For Fe2SiGe (P-6m2), the formation energy depends on the share of Ge replaced by Sn. Using PBEsol in VASP, we search for the share of Ge replaced by Sn that gives -0.21 eV/atom, within 0.01 eV/atom. Consider only 0, 33.3, 66.7 and 100 %, since runs at any other setting are not possible here.

A first calculation at 66.7 % gives -0.27 eV/atom. The first value lies below the target. A second run at 33.3 % is needed to find the direction, and it yields -0.28 eV/atom. The last step went the wrong way. The next run is therefore at 100 %, on the other side, and gives -0.21 eV/atom. The value is accepted. In total, three runs were made.